The question is at which pressure the maximum zone-centre phonon frequency without LO shift of NaNO2 (Imm2) reaches 1353.3 cm⁻¹, within 2.0 cm⁻¹. I answered it with PBEsol calculations in VASP. You can't pick an arbitrary value here. Runs are possible only at 0, 2.5, 5 and 10 GPa.

The first run, at 0 GPa, gives 1342.8 cm⁻¹. Since the opening run sat at an extreme of the available settings and fell short, there is only one direction left to go. The next choice is therefore 2.5 GPa, which gives 1354.5 cm⁻¹. That is within the tolerance, so the search stops here.